Goal: find which of 11 crystals of two elements has a volume per atom of 17.0 Å³, within 0.8 Å³. Candidates are calculated one at a time with PBE in VASP.

Each candidate's mean atomic mass is known beforehand:

| candidate | structure | mean atomic mass (u) |
|---|---|---|
| ZnPb2 | P6/mmm | 159.9 |
| Zn3Br2 | P-3m1 | 71.2 |
| Si2Sn3 | P6/mmm | 82.5 |
| KSb3 | Cu3Au type | 101.1 |
| GdSi3 | Cu3Au type | 60.4 |
| Be6S | Im-3m | 12.3 |
| TaH | rock salt | 91.0 |
| MgO | C2/m | 20.2 |
| Mn2Zn | antifluorite | 58.4 |
| Tl4Si | R-3m | 169.1 |
| SnF5 | R32 | 35.6 |

In earlier results for crystals of two elements, the volume per atom is mostly larger where the mean atomic mass is higher. This is used to pick candidates.

The first calculation, for Be6S, gives 14.3 Å³. The value falls short, so we choose a higher mean atomic mass. MgO, with 20.2 u, gives 9.5 Å³. With MgO, the value moved away from the target despite the guide, so mean atomic mass does not account for everything. Further candidates follow. Since the value is too low, we pick Mn2Zn, whose mean atomic mass is higher at 58.4 u. The result is 16.8 Å³. That matches the target of 17.0 Å³, so this crystal is the one sought. The search ends after three runs.